Which of 13 crystals of space group C2/c that contain oxygen has a formation energy of -2.39 eV/atom, within 0.04 eV/atom? To answer this, the formation energy was calculated one candidate at a time using PBEsol in VASP. The volume per atom of each candidate is already known from earlier calculations and is listed in the table below.

| candidate | volume per atom (Å³) |
|---|---|
| Sr2MnO3 | 15.22 |
| Ba2HgO3 | 18.96 |
| Li2HfO3 | 9.78 |
| MgZnGe2O6 | 11.06 |
| LiVO3 | 15.34 |
| ScTaO4 | 10.91 |
| Li2ZrO3 | 10.00 |
| Li2TiO3 | 8.53 |
| Ga2Si2O7 | 11.12 |
| NaVO3 | 14.09 |
| NaLiNb2O6 | 13.08 |
| KAgGeO3 | 15.21 |
| MgTi2ZnO6 | 12.22 |

The choice of candidates was guided by earlier results for crystals of space group C2/c that contain oxygen, which show that those with a larger volume per atom mostly have a higher formation energy as well. I started with NaLiNb2O6, and its formation energy comes out as -2.60 eV/atom. As this is too low, a crystal with a larger volume per atom was needed, so NaVO3 (volume per atom of 14.09 Å³) came next and gave -2.36 eV/atom. This meets the target of -2.39 eV/atom within the tolerance, so the search ends with this crystal after two runs.